# Search over biaxial strain in the (0001) plane for a specified Fermi velocity of PdTe2 (CdI2 type)

At what biaxial strain in the (0001) plane does PdTe2 (CdI2 type) have a Fermi velocity of 6.96 ×10⁵ m/s, within 0.02 ×10⁵ m/s? This is determined by calculation, using PBEsol in the unnamed code. Runs are limited to -0.8, 0, +0.8 and +1.6 %, and no intermediate settings are available.

At 0 % the result is 7.09 ×10⁵ m/s. That is too high. To establish the direction, a second run at +0.8 % was made, giving 6.97 ×10⁵ m/s. +0.8 % gives 6.97 ×10⁵ m/s, which satisfies the target. In total, two runs were needed.